This section searches 11 films with (0001) faces for one with an ionisation energy of 10.102 eV, within 0.200 eV, calculating one candidate at a time with PBE0@PBE in GPAW. The crystal structures were relaxed with PBE before these calculations. Listed below is the band gap for each candidate, as found in earlier calculations.

```
candidate,crystal structure,film,band gap (eV)
Li3Sb(0001),P6_3/mmc,12.5 Å,1.986
In2O3(0001),R-3c,9.8 Å,3.348
GeO2(0001),P3_221,5.8 Å,4.559
Si3N4(0001),P6_3/m,5.9 Å,4.378
In2S3(0001),R-3c,8.9 Å,3.372
SiGe(0001),R-3m,"12.9 Å, H-capped",2.240
Ge3N4(0001),–,"8 Å, N at the surface",2.581
Ge15P2N18(0001),–,"8 Å, P at the surface",2.807
SiO2(0001),–,"9 Å, O at the surface",6.273
GaInO3(0001),R-3,9.5 Å,3.915
Si5S2O8(0001),–,"9 Å, S at the surface",4.904
```

In earlier results for films with (0001) faces, those with a larger band gap were mostly the ones with a higher ionisation energy. This is used to pick the next candidate. The search begins with In2O3(0001), which gives 8.007 eV. With the value below the target, Si5S2O8(0001) is tried next for its larger band gap of 4.904 eV. The result is 8.368 eV. This is too low, so a crystal with a larger band gap comes next: SiO2(0001), whose band gap is 6.273 eV. It gives 10.176 eV. This is the crystal that was looked for, and the search ends here.